Of 17 films with (11-20) faces that contain phosphorus, we looked for one with a work function of 4.237 eV to within 0.060 eV, calculating the work function with PBEsol in Quantum ESPRESSO for one candidate at a time. The table below lists the mean nearest-neighbour distance of each candidate from earlier calculations.

| candidate | crystal structure | film | mean nearest-neighbour distance (Å) |
|---|---|---|---|
| V2PC(11-20) | P6_3/mmc | 7.6 Å | 2.0749 |
| WP(11-20) | WC type | 4.8 Å | 2.4160 |
| In2SbP(11-20) | R-3m | 7.9 Å | 2.7161 |
| ZnSiP2(11-20) | R3m | 5.7 Å | 2.2313 |
| Al2PN(11-20) | R-3m | 9.4 Å | 2.0272 |
| NbP(11-20) | WC type | 8.2 Å | 2.4717 |
| BiP(11-20) | R3m | 8.1 Å | 2.6879 |
| ZnPbPN(11-20) | P3m1 | 7.5 Å | 2.1052 |
| TaP(11-20) | WC type | 13.1 Å | 2.4887 |
| W3P2C(11-20) | – | 10 Å, C at the surface | 2.2754 |
| ZrMoP2(11-20) | P-6m2 | 9.9 Å | 2.4489 |
| B5Sb2AsP2(11-20) | R3m | 5.2 Å | 1.9902 |
| TiP(11-20) | P6_3/mmc | 8.6 Å | 2.3743 |
| CaIn2P2(11-20) | P6_3/mmc | 6.0 Å | 2.5617 |
| B2PN(11-20) | R3m | 4.3 Å | 1.6098 |
| CdSiP2(11-20) | R3m | 5.9 Å | 2.2834 |
| W3P2N(11-20) | – | 10 Å, N at the surface | 2.2709 |

In earlier results for films with (11-20) faces that contain phosphorus, the work function was mostly smaller when the mean nearest-neighbour distance was larger. The candidates were chosen with this in mind.

The first candidate was W3P2C(11-20), with a work function of 4.483 eV.

Since the result was too high, we chose TiP(11-20), with a larger mean nearest-neighbour distance of 2.3743 Å. It gave 4.308 eV.

A linear estimate from the last two results gave a mean nearest-neighbour distance of about 2.4144 Å. The closest remaining candidate was WP(11-20) (2.4160 Å), which gave 4.539 eV.

Contrary to the rule of thumb, WP(11-20) took the result further from the target. The mean nearest-neighbour distance alone did not decide the outcome, and we continued. To bring the value down, we picked CaIn2P2(11-20), with a larger mean nearest-neighbour distance of 2.5617 Å, and obtained 4.224 eV.

With this result the crystal was identified, and the search was complete.